Search over 9 films with (100) faces that contain molybdenum for a work function of 3.651 eV, within 0.040 eV. One PBE calculation per candidate, run in GPAW.

From earlier calculations, the mean nearest-neighbour distance of each candidate is known:

\begin{tabular}{lrrr}
\hline
candidate & crystal structure & film & mean nearest-neighbour distance (Å) \\
\hline
WMo(100) & Cmmm & 9.5 Å & 2.662 \\
WMoSi4(100) & Cmmm & 9.1 Å & 2.543 \\
NbW2Mo2(100) & – & 13 Å, Nb at the surface & 2.699 \\
Ta7Mo2B6(100) & – & 9 Å, Mo at the surface & 2.160 \\
W2MoSi6(100) & C2/m & 5.9 Å & 2.437 \\
TiMo(100) & Cmmm & 9.5 Å & 2.622 \\
Ni2WMo2(100) & C2/m & 4.0 Å & 2.563 \\
CoNiCuMo(100) & I-4m2 & 7.2 Å & 2.450 \\
W3Mo2(100) & – & 13 Å, W at the surface & 2.645 \\
\hline
\end{tabular}

Among films with (100) faces that contain molybdenum, a larger mean nearest-neighbour distance has mostly gone with a smaller work function in earlier results. The search uses this to pick candidates.

First candidate: W2MoSi6(100), work function 4.860 eV. Too high, so a crystal with a larger mean nearest-neighbour distance is next: NbW2Mo2(100) (mean nearest-neighbour distance 2.699 Å). It gives 3.642 eV. This crystal matches the target within the tolerance, which ends the search after two runs.